### Biaxial strain in the (010) plane needed for a target density in HfTa2V2C5 (Immm)

Task: find the biaxial strain in the (010) plane at which the density of HfTa2V2C5 (Immm) reaches 10.89 g/cm³, within 0.03 g/cm³. Calculations with r2SCAN in VASP. Runs are available only at -1.6, -0.8, 0, +0.8 and +1.6 %.

The first calculation, at 0 %, gives 11.03 g/cm³. +0.8 % was chosen next because stretching a crystal usually lowers its density and the value so far is too high. It gives 10.89 g/cm³. This is within the tolerance around the target of 10.89 g/cm³, so the search ends here after two runs.